We want the share of S replaced by O that brings the shear modulus of CaS (rock salt) to 57 GPa, allowing 3 GPa either way. Calculations with PBEsol in VASP settle this. We can only run the calculation at 0, 25, 75 and 100 %.

At 25 %, the first run gives 46 GPa. The result is too low, and with just one run the direction is unclear. We therefore try 0 %, which gives 42 GPa.

A linear estimate based on the last two runs gives about 94 %. The closest available choice is 100 %, which yields 80 GPa. Since the target falls between the runs at 25 % and 100 %, the next run is at 75 %, in between. That gives 63 GPa. Neither 25 % nor 75 % gets within the tolerance of the target, although 57 GPa sits between their results and the two settings are neighbours. The closer result belongs to 75 %, at 63 GPa. Drawing a straight line between the two results, the target would be reached at about 57 %.